This page records a search among 9 crystals of space group P4/mmm for a minimum direct gap of 0.9 eV (tolerance 0.1 eV). Each candidate was calculated individually with HSE06@PBE as implemented in GPAW 26.7.0. All calculations start from structures relaxed with PBEsol.

The known mean atomic masses of the candidates are as follows.

```
candidate	mean atomic mass (u)
LuBi2IO4	98
K2NaBiF6	42
LuBi2BrO4	92
LuBi2ClO4	87
Na2CaOF2	23
Al7InN8	26
BaHfAl2O6	47
NaLiICl	48
Cs2LiBiI6	124
```

The selection is guided by earlier results for crystals of space group P4/mmm: in these, a higher mean atomic mass mostly goes with a smaller minimum direct gap.

The value obtained for LuBi2IO4, the starting candidate, is 2.9 eV.

The value lies above the target. Cs2LiBiI6, whose mean atomic mass is higher at 124 u, is therefore calculated next and gives 0.9 eV.

This is the crystal that was looked for, and the search concludes after two runs.